**CdSiAs2 (I-42d): determination of the biaxial strain in the (001) plane that yields a specified mean nearest-neighbour distance**

For CdSiAs2 (I-42d), the biaxial strain in the (001) plane was sought at which the mean nearest-neighbour distance equals 2.454 Å to within 0.002 Å, using CP2K 2026.2 with PBE+D3(BJ). Of all conceivable settings, runs are possible only at 0, +1.5, +3 and +4.5 %.

The first setting tested was 0 %, giving 2.442 Å. It is known that stretching a crystal usually moves its atoms apart. Because the current value is too low, +3 % was chosen next, and it yielded 2.460 Å. A straight line through the last two runs reaches the target at about +2.0 %. The nearest available setting, +1.5 %, gave 2.451 Å. Neither +1.5 % nor +3 % gives a result within the tolerance of the target, although 2.454 Å lies between the two. No further settings are available between them. The best result is 2.451 Å, obtained with +1.5 %, and the target corresponds to about +2.0 % on a straight line between the two results.